## Searching films that contain scandium for a given band gap

Find which of 13 films that contain scandium has a band gap within 0.1 eV of 1.2 eV. Each candidate is calculated in turn, using r2SCAN in the unnamed code.

Earlier calculations give the mean nearest-neighbour distance of each candidate, listed below.

\begin{tabular}{lrrr}
\hline
candidate & crystal structure & film & mean nearest-neighbour distance (Å) \\
\hline
Li2ScInO4(100) & I-4m2 & 6.4 Å & 2.090 \\
Sc3GaN4(100) & I4/mmm & 11.2 Å & 2.157 \\
Sc2Ta2GaAs(110) & F222 & 4.5 Å & 2.704 \\
Sc3AlCu2(101) & P4/mmm & 6.1 Å & 2.669 \\
LaScTe(100) & P4/nmm & 8.9 Å & 3.132 \\
NaLi2Sc3N3Cl3(010) & Cm & 5.0 Å & 2.079 \\
Sc2CN(110) & P4/mmm & 11.5 Å & 2.251 \\
Sc4AlN5(100) & I4/m & 6.9 Å & 2.054 \\
ScIn2Cu3O6(010) & C2/m & 14.8 Å & 1.898 \\
ScAlN2(110) & P4/mmm & 10.7 Å & 2.079 \\
ScZrGa2Ge2(010) & Amm2 & 5.8 Å & 2.781 \\
YSc2N3(010) & C2/m & 14.8 Å & 2.210 \\
Sc2AlCu3O6(11-20) & – & 10 Å, Al at the surface & 1.855 \\
\hline
\end{tabular}

For films that contain scandium, earlier results show the band gap is mostly smaller where the mean nearest-neighbour distance is larger. That points the way.

We begin with NaLi2Sc3N3Cl3(010), which gives 2.5 eV.

The result is too high, so a crystal with a larger mean nearest-neighbour distance comes next: Sc3AlCu2(101), with a mean nearest-neighbour distance of 2.669 Å. It gives 0.0 eV.

A straight line through the last two results puts the target at a mean nearest-neighbour distance of about 2.386 Å. Of those left, Sc2CN(110) is nearest (2.251 Å) and gives 0.0 eV.

Too low, so Li2ScInO4(100) is tried next, with its smaller mean nearest-neighbour distance of 2.090 Å. Result: 3.1 eV.

A linear estimate from the last two results gives a mean nearest-neighbour distance of roughly 2.189 Å. The closest remaining candidate is YSc2N3(010), at 2.210 Å, which gives 0.5 eV.

The linear estimate for the mean nearest-neighbour distance is about 2.178 Å. The nearest candidate left is Sc3GaN4(100) (2.157 Å), giving 1.2 eV.

The result agrees with the target of 1.2 eV within the tolerance, so this is the crystal sought.